Among 15 films that contain niobium, one with a work function of 3.2 eV, within 0.1 eV, was sought. Candidates were calculated one after another with PBEsol in Quantum ESPRESSO 7.5.

Each candidate's mean nearest-neighbour distance, as obtained in earlier calculations, is given in the following table.

```
candidate	crystal structure	film	mean nearest-neighbour distance (Å)
Ti2NbAl3(10-10)	P-3m1	15.6 Å	2.6530
NbO(110)	Pm-3m	4.0 Å	1.9898
Ta2NbC3(10-10)	P-3m1	10.9 Å	2.1134
NbC(001)	rock salt	13.3 Å	2.1685
NbAs(110)	I4_1md	4.9 Å	2.5858
NbSi2(0001)	P6_422	11.0 Å	2.5716
Nb2Ag(001)	–	10 Å, Ag at the surface	2.8266
Hf5NbN6(100)	C2/m	4.7 Å	2.1657
NbVC(11-20)	P3m1	4.5 Å	2.0051
Ta3NbC4(010)	C2/m	4.7 Å	2.1623
NbVN2(100)	Imm2	8.5 Å	2.0454
Ta2NbCN2(010)	Amm2	18.3 Å	2.0666
Zr2Ti2NbN5(100)	C2/m	4.5 Å	2.0099
Nb2PC(11-20)	P6_3/mmc	6.5 Å	2.2193
Nb3W3Si8As4(001)	–	12 Å, As at the surface	2.6132
```

Among films that contain niobium, a larger mean nearest-neighbour distance had mostly gone with a larger work function in earlier results. The search used this as a guide, within films that contain niobium only. For NbSi2(0001), the first candidate, the result was 4.1 eV. The result lay above the target. The next candidate, NbO(110), had a smaller mean nearest-neighbour distance (1.9898 Å) and gave 3.2 eV. It matched 3.2 eV within the tolerance, which identified it as the crystal looked for. The search took two runs.